Screening crystals of space group P-3m1 for a target minimum direct gap

The aim is to find which of 12 crystals of space group P-3m1 has a minimum direct gap of 1.35 eV, within 0.10 eV. The minimum direct gap is calculated with LDA in Quantum ESPRESSO, one candidate at a time. All structures had been relaxed with r2SCAN+D3(BJ) before these calculations.

The table lists the known mean atomic mass of every candidate.

| candidate | mean atomic mass (u) |
|---|---|
| GeSn3Se8 | 88.38 |
| WTeSe | 130.14 |
| ZrHfS4 | 66.33 |
| ZrSnSe4 | 87.64 |
| ZrTiS4 | 44.56 |
| Mg3H4O5 | 13.08 |
| ZrSnS4 | 56.36 |
| SiH | 14.55 |
| ZrMo2O8 | 37.37 |
| MoTeSe | 100.84 |
| Sn2Se3S | 84.40 |
| CdH2O2 | 29.28 |

The choice is guided by earlier results for crystals of space group P-3m1: where the mean atomic mass is higher, the minimum direct gap is mostly smaller.

The minimum direct gap of SiH, the first candidate, comes out as 2.07 eV.

This is too high, so a crystal with a higher mean atomic mass is next: ZrMo2O8, at 37.37 u. It gives 3.18 eV.

The rule of thumb fails for ZrMo2O8, whose result moved away from the target. So the mean atomic mass alone does not determine the outcome. The search continues. To lower the result, MoTeSe is chosen for its higher mean atomic mass of 100.84 u. It gives 1.21 eV.

Linear estimation from the last two results suggests a mean atomic mass near 96.33 u. Among the remaining crystals, GeSn3Se8 with 88.38 u is closest and gives 0.32 eV.

Against the rule of thumb, GeSn3Se8 moved the result away from the target. The mean atomic mass is not all that counts, and the search goes on. To raise the result, ZrSnS4 is chosen for its lower mean atomic mass of 56.36 u. It gives 1.46 eV.

The last two results, joined by a straight line, point to a mean atomic mass of about 59.45 u. The nearest candidate left is ZrHfS4 (66.33 u), which gives 1.40 eV.

The result meets the target of 1.35 eV within tolerance, and the search ends with this crystal after six runs.